## On the biaxial strain in the (001) plane required for a given minimum direct gap of KLaSn2O6 (P4/mmm)

Calculations with HSE06, performed in VASP, are used to determine the biaxial strain in the (001) plane at which KLaSn2O6 (P4/mmm) attains a minimum direct gap of 3.35 eV, to within 0.02 eV. The structures used here are those obtained from a previous relaxation with r2SCAN. The set of settings at which calculations were possible is limited to 0, +0.8, +1.6 and +2.4 %.

The starting point is 0 %, for which the calculation returns 3.75 eV. A value that is too high at an extreme setting leaves only one direction open. Accordingly, +0.8 % was examined next, and it gave 3.61 eV. On a linear estimate from the last two points, the target should be reached at roughly +2.29 %. At +2.4 %, the nearest setting available, the calculation gives 3.34 eV. The target is thus reached within the tolerance, and the search ends here.